### Finding the biaxial strain in the (0001) plane at which BN (wurtzite) reaches a target in-plane stress

I looked for the biaxial strain in the (0001) plane that brings the in-plane stress of BN (wurtzite) to 28.22 GPa, within 3.00 GPa, using PBE in VASP 6.6.1 and trying one setting after another. I should add that I can only run the calculations at -3, -1.5, +1.5 and +3 % and at nothing in between.

My starting point was +1.5 %, and the result there was 14.66 GPa.

Since the value was too low and more stretching needs more tensile stress, the sensible next step was +3 %. It gave 27.38 GPa.

Since this lies within the tolerance, the search was complete after two runs.